Search over share of Te replaced by Se for a chosen mean nearest-neighbour distance of ZnCdTe2 (P-4m2)

Search over share of Te replaced by Se for ZnCdTe2 (P-4m2): the mean nearest-neighbour distance should come to 2.58 Å within 0.01 Å. Calculations: PBE, VASP. Only the settings 0, 25, 50, 75 and 100 % are open for runs.

Starting at 100 %, the result is 2.55 Å. First run at an extreme setting: the value is too low. All remaining settings lie on one side of it. Next is 50 %, with a result of 2.61 Å. A straight line through the last two runs reaches the target at about 75 %. Nearest available setting: 75 %, giving 2.57 Å. This is within the tolerance, so the search ends.